**Selection from crystals of space group P4/nmm on the basis of density**

This memo sets out a search among 13 crystals of space group P4/nmm for a density of 10.6 g/cm³ within 0.4 g/cm³, calculating one candidate at a time with PBE in the unnamed code. The candidates and their known mean atomic masses are listed below.

| candidate | mean atomic mass (u) |
|---|---|
| HfGeF | 90.0 |
| SiC | 20.0 |
| LiHgS | 79.9 |
| SnH | 59.9 |
| Ga2As | 71.5 |
| Sn4Se3 | 101.7 |
| Pt2Se | 156.4 |
| W2Si | 131.9 |
| GaAgP | 69.5 |
| Sc2Ga5As | 64.2 |
| CoSi | 43.5 |
| Ta2F | 127.0 |
| Ag2Pb | 141.0 |

Earlier results for crystals of space group P4/nmm show that those with a higher mean atomic mass mostly have a higher density. This guides the choice of candidates. Starting with LiHgS, the density comes out at 6.5 g/cm³. This is below the target, so a crystal with a higher mean atomic mass was chosen next: Ta2F, whose mean atomic mass is 127.0 u. It gives 10.5 g/cm³. This is the crystal sought, and the search ends after two runs.